Which strain along [100] under uniaxial stress brings the Fermi velocity of TaGe2 (I4/mmm) to 8.011 ×10⁵ m/s, within 0.005 ×10⁵ m/s? LDA calculations in GPAW give the answer. Runs are possible only at 0, +1, +2 and +3 %.

At 0 %, the first run gives 7.907 ×10⁵ m/s. The opening run took the outermost setting and fell short of the target. This leaves a single direction open. Moving to +1 % gives 7.939 ×10⁵ m/s. The linear estimate from the last two runs is about +3.2 %, so the next run is at +3 %, the nearest setting: 8.008 ×10⁵ m/s. This is within tolerance of the target, so the search ends.